# Selecting from crystals that contain cadmium by their effective electron masses

This section searches 8 crystals that contain cadmium for a crystal with an effective electron mass of 0.34 mₑ, to within 0.02 mₑ. Each candidate in turn is calculated in GPAW 26.7.0 with WC. The structures used here are those obtained from a preceding relaxation with r2SCAN.

Earlier calculations give the minimum direct gap of each candidate, as listed in the following table.

\begin{tabular}{lr}
\hline
candidate & minimum direct gap (eV) \\
\hline
Cd4CCl4 (I4/mmm) & 0.92 \\
K2CdCl4 (I4/mmm) & 3.46 \\
CdP2 (I4\_122) & 1.48 \\
CdPbTeSe (P3m1) & 1.08 \\
Cs2CdCl4 (I4/mmm) & 3.46 \\
Cd2Pb2Te3Se (P3m1) & 1.24 \\
Tl2CdCl4 (I4/mmm) & 2.82 \\
Cd4Te3Se (Pmm2) & 0.41 \\
\hline
\end{tabular}

Among crystals that contain cadmium, a larger minimum direct gap has mostly gone together with a larger effective electron mass in earlier results, and the search makes use of this. We begin with Cd4CCl4, which gives 0.12 mₑ. This is too low, so a crystal with a larger minimum direct gap comes next: Tl2CdCl4, with 2.82 eV. It gives 0.39 mₑ. The result lies above the target. The next candidate therefore has a smaller minimum direct gap, namely Cd2Pb2Te3Se at 1.24 eV, and gives 0.23 mₑ. With the last value too low, CdP2 is taken next, as its minimum direct gap (1.48 eV) is larger. The calculation yields 0.33 mₑ. The crystal sought is therefore this one, found within the tolerance of the target after four runs.